At what pressure does the minimum direct gap of GeC (P3m1) come to 4.49 eV, within 0.02 eV? To answer this, we carried out GLLB-SC calculations with GPAW 26.7.0. The geometries entering these calculations come from a prior relaxation with r2SCAN. Only the settings 0, 5, 10 and 20 GPa are accessible in these calculations.

A first run at 0 GPa gives 4.10 eV. Because the first run was made at an extreme setting and its value came out too low, the search can move in one direction only. With 10 GPa, the result is 4.42 eV. Moving in the same direction, but further, to 20 GPa, gives 4.48 eV. This is within the tolerance of the target, and the search ends here.